This section looks for an ionisation energy of 6.3 eV, within 0.1 eV, among 9 films that contain cadmium. We compute the ionisation energy of each candidate separately, with LDA in SIESTA 5.4.2. The crystal structures had been relaxed with PBE before these calculations. For each candidate, the band gap is known from earlier work. The table collects these results.

| candidate | crystal structure | film | band gap (eV) |
|---|---|---|---|
| ZnCd4Te5(100) | Imm2 | 9.2 Å | 1.472 |
| Zn4CdSe5(100) | I-4m2 | 8.2 Å | 1.710 |
| CdAs(001) | Pbca | 4.1 Å | 1.170 |
| Zn3Cd2SeS4(11-20) | R3m | 6.0 Å | 2.185 |
| Cd2HgTe2Se(010) | Imm2 | 9.2 Å | 1.026 |
| Y4CdAs4S(11-20) | R3m | 4.5 Å | 0.838 |
| MgCd2Te3(11-20) | P3m1 | 9.3 Å | 1.688 |
| ZrCdSeC(11-20) | P3m1 | 6.0 Å | 1.153 |
| MgCdTe2(11-20) | P3m1 | 9.3 Å | 2.009 |

Among films that contain cadmium, earlier results link a larger band gap to a higher ionisation energy in most cases. This guides the search.

For MgCd2Te3(11-20), the first candidate, the ionisation energy is 5.7 eV. This is too low. So a crystal with a larger band gap is next: MgCdTe2(11-20), with a band gap of 2.009 eV. It gives 5.8 eV. Since the result is too low, Zn3Cd2SeS4(11-20) comes next. Its band gap of 2.185 eV is larger. The calculation gives 6.3 eV. This crystal meets the target of 6.3 eV. No more candidates need testing.